The task was to find which of 12 crystals of space group P4/mmm had a longitudinal speed of sound of 7.0 km/s, within 0.1 km/s. The longitudinal speed of sound was calculated with PET-OMat-S in UPET for one candidate at a time.

Before the search, the mean atomic mass of every candidate was already known. The values are listed here.

```
candidate,mean atomic mass (u)
Mn4Al5Ni,41.34
Nb2MnFe,74.15
TaCo2Ag,101.67
SnPbTe2,145.28
ZrTiN2,41.78
RhW,143.38
Ti3Ru2Mo,73.62
TiTaW2,149.12
La2ZnSiO6,46.73
Ag2PtIr,150.76
CrW2O9,46.97
TaNbP2,83.95
```

Previous results for crystals of space group P4/mmm pointed to a lower longitudinal speed of sound in those with a higher mean atomic mass, and this served as the guide for the search.

First, SnPbTe2 was calculated, giving a longitudinal speed of sound of 3.0 km/s.

With the result too low, we chose Mn4Al5Ni, whose mean atomic mass of 41.34 u was lower. Its calculation gave 7.0 km/s.

This crystal met the requirement, and no further candidates were checked.